Selecting one of the crystals that contain phosphorus by its minimum optical phonon frequency

We search 10 crystals that contain phosphorus for a minimum optical phonon frequency of 12 cm⁻¹ within 2 cm⁻¹. The minimum optical phonon frequency of each candidate is calculated separately with PBEsol in the unnamed plane-wave code. The table below gives the volume per atom of each candidate. All values come from earlier calculations.

```
candidate    structure  volume per atom (Å³)
Al2BiP            P3m1                 25.65
InTlPN             R3m                 20.87
Al2GaB3P6         P3m1                 15.69
Ba3B2P4     P2_12_12_1                 28.24
NbP            WC type                 15.59
SbPO4             Cmmm                 10.82
HfP           P6_3/mmc                 17.51
AlIn5As2P4        P3m1                 25.68
Al2Ga3P5           R3m                 20.26
Al5AsP3N          Imm2                 18.30
```

Earlier results are available for crystals that contain phosphorus. They show that the minimum optical phonon frequency mostly falls as the volume per atom rises, so a larger volume per atom points to a lower minimum optical phonon frequency. This guides the selection.

The first calculation, for SbPO4, gives 84 cm⁻¹. The value lies above the target. The next choice is NbP, with a larger volume per atom of 15.59 Å³. It gives 343 cm⁻¹. NbP does not follow the rule of thumb, as its result moved away from the target. Other factors besides the volume per atom play a role. Since the value is too high, Ba3B2P4 is taken next for its larger volume per atom of 28.24 Å³. The result is 11 cm⁻¹. The crystal therefore meets the target. No further candidates were examined.